Question: which of 9 crystals of three elements reaches an effective hole mass of 0.81 mₑ, within 0.09 mₑ? Candidates are taken one by one and calculated with r2SCAN in the unnamed code. Earlier calculations give the following values of band gap for the candidates.

| candidate | band gap (eV) |
|---|---|
| Mg4Cd3O7 (C2/m) | 1.64 |
| Ga4As3P (Amm2) | 1.23 |
| Na3CrI6 (P-31c) | 1.61 |
| BaPdO3 (P6_3/mmc) | 1.79 |
| LiAgCl2 (Pmn2_1) | 2.87 |
| Zn3Te2Se (P3m1) | 1.10 |
| ZnBeS2 (R3m) | 3.29 |
| NbBiO4 (Pnna) | 3.48 |
| HfPbO3 (P4/mbm) | 2.63 |

Earlier results for crystals of three elements show that those with a larger band gap mostly have a larger effective hole mass. This guides the choice of the next candidate. We start with Mg4Cd3O7. Its effective hole mass comes out as 1.24 mₑ. Since the value lies above the target, we take Ga4As3P, whose band gap is smaller at 1.23 eV. Its result is 0.15 mₑ. A straight line through the last two results puts the target at a band gap of about 1.48 eV. Of the crystals left, Na3CrI6 comes nearest, at 1.61 eV, and gives 0.85 mₑ. That matches the target 0.81 mₑ within the tolerance, and the search ends after three runs.